In this exercise, we look for the pressure at which LiI (rock salt) has a band gap of 4.360 eV, to within 0.001 eV. The calculations use PBE in Quantum ESPRESSO. The available runs cover 0, 1, 2 and 3 GPa, and no other settings.

The calculation at 0 GPa comes out at 4.247 eV.

With 1 GPa, the next run gives 4.360 eV. This is the only direction left, because the first run used the last setting at one end of the range and its value was too low. This is within the tolerance, so the search ends here.